Which pressure gives LaAlO3 (R-3c) a change in volume per atom of −4.0 %, within 0.2 %? To find out, we calculate the change in volume per atom with SCAN in VASP 6.6.1 at several settings. The choice is restricted to 3, 6, 9 and 12 GPa, since these are the only settings at which a run can be made.

The search opens with a run at 3 GPa, which gives −1.4 %.

An extreme setting was used first, and it produced a value above what we want. The search can only go one way from there. The next run, with 6 GPa, gives −2.7 %.

By a straight-line estimate from the two latest runs, we need about 9.0 GPa. The closest setting is 9 GPa, which gives −4.0 %.

That is close enough to the target of −4.0 %, so we stop.